For InN (zinc blende), the volume per atom depends on the share of In replaced by Ga. Using SevenNet-l3i5+D3(BJ) in SevenNet, we search for the share of In replaced by Ga that gives 11.60 Å³, within 0.20 Å³. Consider only 0, 25, 50, 75 and 100 %, since runs at any other setting are not possible here.

Start with 75 %. The result is 12.51 Å³. The value is above the target, and a single point gives no direction. We therefore try 100 %, which gives 11.53 Å³. This lies within the tolerance, and the search ends. Interpolated between the runs, the setting for exactly 11.60 Å³ is about 98.2 %.